The aim is to find the biaxial strain in the (001) plane at which the strain normal to the plane of Li2CN2 (I4/mmm) reaches −0.33 % within 0.06 %. Each run uses PBEsol in VASP 6.6.1. Only the settings -1, -0.5, +0.5 and +1 % are available for calculation.

The search starts at −1 %, which gives 0.63 %. The last result was too high. The relevant physical fact is that a crystal that is stretched in a plane usually gets thinner across it. Accordingly, −0.5 % was chosen next. This run gave 0.32 %.

A linear estimate gives about +0.55 %. The nearest setting that can be used is +0.5 %. It gives −0.33 %. The deviation from −0.33 % is within the tolerance. In total, the search took three runs.

All runs described above are collected in the following table in chronological order.

| strain (%) | normal strain (%) |
|---|---|
| −1 | 0.63 |
| −0.5 | 0.32 |
| 0.5 | −0.33 |